Reaching a target mean nearest-neighbour distance in Hf4CN2 (Cmme) by varying the biaxial strain in the (001) plane

The aim is to find the biaxial strain in the (001) plane at which the mean nearest-neighbour distance of Hf4CN2 (Cmme) reaches 2.212 Å, within 0.002 Å. Calculations with PBEsol in VASP 6.6.1 are used to answer this. Only the settings -1.6, -0.8, 0, +0.8 and +1.6 % were available for the runs.

At 0 %, the first calculation gives a value of 2.220 Å. At this point the result is too high. It is known that stretching a crystal usually moves its atoms apart. This points the search toward -0.8 %, where the value is 2.212 Å. The result lies within the tolerance, and the search is complete after two runs.